**Finding a crystal with a chosen density among crystals that contain ruthenium**

Our question: which of 15 crystals that contain ruthenium has a density of 9.6 g/cm³, within 0.2 g/cm³? We calculate the density for one candidate at a time, with MACE-MPA-0 in MACE. We already know the mean atomic mass for every candidate. Here it is:

| candidate | structure | mean atomic mass (u) |
|---|---|---|
| TiRuSi2 | Pmn2_1 | 51.28 |
| NiAg2Ru | R3m | 93.88 |
| Al9AgIrRu | P4mm | 53.67 |
| NiRu | P-3m1 | 79.88 |
| Ba3LaRu2O9 | P6_3/mmc | 59.80 |
| Co3NiRuSi10 | Imm2 | 41.16 |
| MnRu2Sn | Heusler | 93.95 |
| Co3Pd2RuSi3 | Amm2 | 63.88 |
| Cr6IrRuN2 | P4/mmm | 63.33 |
| Ba3CaRu2O9 | P-3m1 | 53.21 |
| HfRuPb2O6 | Fm-3m | 79.00 |
| KAlRu2O6 | Imm2 | 36.42 |
| Ru4Ge3Sn | R3 | 92.61 |
| CaCu3Ru4O12 | Im-3 | 41.35 |
| TiAl2Ru3 | P-3m1 | 67.51 |

We can use a trend seen in crystals that contain ruthenium. Those with a higher mean atomic mass mostly have a higher density.

The first candidate is CaCu3Ru4O12. Its density comes out at 6.5 g/cm³.

With the result below the target, the search moved to Co3Pd2RuSi3, whose mean atomic mass is higher at 63.88 u, and obtained 8.6 g/cm³.

Draw a straight line through the last two results. It puts the target at a mean atomic mass of about 74.61 u. Of the candidates left, HfRuPb2O6 comes nearest, at 79.00 u. It gives 9.7 g/cm³.

That is our crystal. In total we made three runs.